Biaxial strain in the (110) plane needed to reach a target volume per atom in LuH2 (fluorite)

The task is to find the biaxial strain in the (110) plane at which LuH2 (fluorite) has a volume per atom of 10.26 Å³, to within 0.02 Å³. The calculations use r2SCAN in the unnamed plane-wave code. The runs were limited to -0.75, 0, +0.75 and +1.5 %, and any answer has to be chosen from among these settings.

We begin at 0 %, where the calculation gives 10.37 Å³.

Because stretching a crystal usually gives it more volume, a result that is too high tells us which side to search on. The next run uses −0.75 % and gives 10.25 Å³.

Since this lies within the tolerance, the search is finished.